The aim was to find the share of Ga replaced by In at which the lattice parameter a of Ga6Sb5As (Cm) reached 19.6142 Å, within 0.0700 Å. Calculations with PBE in VASP were used to answer this. Only the settings 0, 16.7, 50, 83.3 and 100 % were available for the runs.

The first run, at 0 %, gave 18.8512 Å. A value that was too low came from the first run, which had used the setting at the end of the range. The search therefore continued with 50 % on the only side left, and this run gave 19.5753 Å. This value was accepted as within the tolerance, which ended the search.